# Solving for biaxial strain in the (001) plane: the band gap of Si3C5 (P-43m)

We look for the biaxial strain in the (001) plane that brings the band gap of Si3C5 (P-43m) to 1.809 eV within 0.009 eV, using GFN1-xTB in tblite. Only -2.25, -1.5, -0.75 and 0 % are available as settings for the runs.

The search begins at 0 %, which gives 1.980 eV. We start at the end of the available settings, and the value comes out too high. The remaining settings all lie on one side, so we take -1.5 % next and find 1.866 eV. A straight line through the last two runs reaches the target at about -2.25 %. The nearest available setting, -2.25 %, gives 1.808 eV. We accept this result, since it falls within the tolerance around the target 1.809 eV. The search ends after three runs.